### Setting the volume per atom of Mg3Zn3Se5S (Cm) by adjusting the biaxial strain in the (001) plane

I search for the biaxial strain in the (001) plane at which the volume per atom of Mg3Zn3Se5S (Cm) comes to 25.29 Å³, accepting a deviation of 0.04 Å³. Each run is a PBE calculation in VASP. Only the following settings can be computed: 0, +0.75, +1.5 and +2.25 %.

Starting at 0 %, I get 24.59 Å³. With the value too low, I use the fact that stretching a crystal usually gives it more volume and pick +0.75 % next. This gives 24.84 Å³. A straight line through the last two runs reaches the target at about +2.10 %. The nearest available setting is +2.25 %, which gives 25.32 Å³. The result lies within the tolerance, and I end the search.